The goal is an ionisation energy of 6.009 eV, with a tolerance of 0.100 eV, among 12 films that contain silicon. We work through them one by one with LDA calculations in VASP. We took the structures as relaxed with PBE and then ran the calculations on them.

We can start from what earlier calculations tell us, namely the band gap of each candidate:

\begin{tabular}{lrrr}
\hline
candidate & crystal structure & film & band gap (eV) \\
\hline
ZrSiO4(001) & I4\_1/a & 8.0 Å & 4.0 \\
SiPb(11-20) & wurtzite & 4.4 Å & 0.4 \\
SiGe2(100) & Pmn2\_1 & 8.0 Å, H-capped & 1.1 \\
TiSi3C4(11-20) & P3m1 & 7.8 Å & 0.7 \\
MgSiO3(11-20) & R3c & 9.8 Å & 3.3 \\
SiGe2Pb(100) & Pmn2\_1 & 4.2 Å & 0.4 \\
SiGeO4(010) & Cmmm & 9.3 Å & 1.8 \\
Si3N4(0001) & P6\_3/m & 7.3 Å & 1.8 \\
SiC(110) & zinc blende & 12.4 Å, H-capped & 1.8 \\
HfSiC2(11-20) & R3m & 9.9 Å & 0.7 \\
SiGe5(100) & I-4m2 & 8.1 Å, H-capped & 0.9 \\
ZnSiN2(11-20) & P3m1 & 7.7 Å & 1.1 \\
\hline
\end{tabular}

Earlier results for films that contain silicon show that those with a larger band gap mostly have a higher ionisation energy. That gives us a way to choose the next candidate.

The first candidate is ZnSiN2(11-20), which gives 5.561 eV.

The result is below the target, so we pick a crystal with a larger band gap, namely Si3N4(0001) at 1.8 eV, and get 6.050 eV.

That is within the tolerance, so this crystal is the one we were looking for, found after two runs.